I look for a Debye temperature of 496.5 K, within 10.0 K, among 12 crystals of space group Pmm2. The calculations are done with r2SCAN in the unnamed plane-wave code, one crystal at a time.

The table below lists the mean nearest-neighbour distance of every candidate, taken from earlier calculations.

```json
[
  {"candidate": "AlInAsP", "mean nearest-neighbour distance (Å)": 2.456},
  {"candidate": "Ca2In2O5", "mean nearest-neighbour distance (Å)": 2.078},
  {"candidate": "TaMoN2", "mean nearest-neighbour distance (Å)": 2.193},
  {"candidate": "AgIrW2", "mean nearest-neighbour distance (Å)": 2.758},
  {"candidate": "Ga6Sb3AsP2", "mean nearest-neighbour distance (Å)": 2.501},
  {"candidate": "AlGaSbP", "mean nearest-neighbour distance (Å)": 2.469},
  {"candidate": "AlGa3Bi3P", "mean nearest-neighbour distance (Å)": 2.624},
  {"candidate": "VW2MoC4", "mean nearest-neighbour distance (Å)": 2.171},
  {"candidate": "NbV5CoRh", "mean nearest-neighbour distance (Å)": 2.418},
  {"candidate": "BaZr2SnO6", "mean nearest-neighbour distance (Å)": 2.154},
  {"candidate": "AgIrWMo", "mean nearest-neighbour distance (Å)": 2.755},
  {"candidate": "Ca2TiSnO6", "mean nearest-neighbour distance (Å)": 2.016}
]
```

For crystals of space group Pmm2, I know from earlier results that the Debye temperature mostly falls as the mean nearest-neighbour distance rises. Where I need a lower Debye temperature, I pick a candidate whose mean nearest-neighbour distance is larger.

For BaZr2SnO6, the first candidate, I find 442.3 K. Since the value lies below the target, I choose a crystal with a smaller mean nearest-neighbour distance. This is Ca2TiSnO6 (2.016 Å), which gives 498.2 K. The result lies within the tolerance of the target, which makes this the crystal I wanted.